# Finding the biaxial strain in the (001) plane that gives SnO2 (Pbcn) a target minimum direct gap

At which biaxial strain in the (001) plane does the minimum direct gap of SnO2 (Pbcn) reach 3.05 eV, within 0.02 eV? Calculations with HSE06 in the unnamed code answer this. The structures used here had first been relaxed with r2SCAN. Calculations are available only at the following settings: 0, +0.8, +1.6 and +2.4 %.

Starting at 0 %, the run gives 3.14 eV. Starting at an extreme setting gave a value above the target. The remaining candidates therefore all lie on one side, and +0.8 % is tried next. The result is 3.04 eV.

That falls within the tolerance, which ends the search. It took two runs in total. Interpolating between the runs puts the exact value of 3.05 eV at about +0.720 %.